For MgSiN2 (I-42d), we vary the biaxial strain in the (001) plane until the maximum zone-centre phonon frequency without LO shift matches 842.16 cm⁻¹ to within 0.40 cm⁻¹, calculated with PBE in VASP. Calculations are available only at 0, +0.75, +1.5 and +2.25 %.

At 0 %, the initial calculation yields 850.50 cm⁻¹. The opening run at the edge of the range produced a value that is too high. With one side excluded, the search continues at +1.5 %, which yields 844.89 cm⁻¹. A straight line through the last two runs reaches the target at about +2.23 %. The nearest available setting, +2.25 %, gives 842.19 cm⁻¹. This value falls inside the tolerance, which concludes the search.